The task is to find, among 16 films that contain oxygen, a crystal with an electron affinity of 5.128 eV to within 0.100 eV. Each candidate is calculated in turn with PBE in VASP 6.6.1. For each candidate, the mean nearest-neighbour distance has already been calculated, and these values are collected in the following table.

```
candidate,crystal structure,film,mean nearest-neighbour distance (Å)
SnO2(0001),P3_221,6.4 Å,2.00
ZnO(10-10),wurtzite,11.4 Å,1.95
ScAsO4(110),I4_1/amd,9.7 Å,1.79
Y2SeO2(11-20),P-3m1,5.8 Å,2.35
ZrHfTi2O8(100),Imm2,10.1 Å,1.92
Y2ZrCdO6(001),P2_1/c,8.6 Å,2.11
ZrO2(100),Pca2_1,5.3 Å,2.02
HfO2(100),P4_2/mnm,9.7 Å,2.01
NaLaTi2O6(100),I-42m,8.2 Å,2.00
Y2Si2O7(110),C2/m,10.8 Å,1.75
KGdSeO(11-20),R3m,7.7 Å,2.45
Mg2ZnO3(100),C2/m,19.2 Å,2.12
SiO2(001),rutile,4.0 Å,1.67
MgZnO2(100),C2/m,6.4 Å,2.12
CuBiSeO(100),P4/nmm,7.9 Å,2.29
Na2HgO2(100),I4/mmm,6.9 Å,2.08
```

Since earlier results for films that contain oxygen show a larger mean nearest-neighbour distance mostly accompanying a smaller electron affinity, the search among them relied on this tendency.

The first calculation, for HfO2(100), yields 3.506 eV. With the result too low, the search moves to ScAsO4(110), whose mean nearest-neighbour distance of 1.79 Å is smaller, and obtains 4.693 eV. To raise the result, we choose a crystal with a smaller mean nearest-neighbour distance, Y2Si2O7(110) at 1.75 Å, which gives 2.083 eV. The result for Y2Si2O7(110) moved away from the target, against the rule of thumb, so the mean nearest-neighbour distance is not all that counts. The search continues. To raise the result, we choose a crystal with a smaller mean nearest-neighbour distance, SiO2(001) at 1.67 Å, which gives 5.084 eV. This is the crystal that was sought, and the search ends here.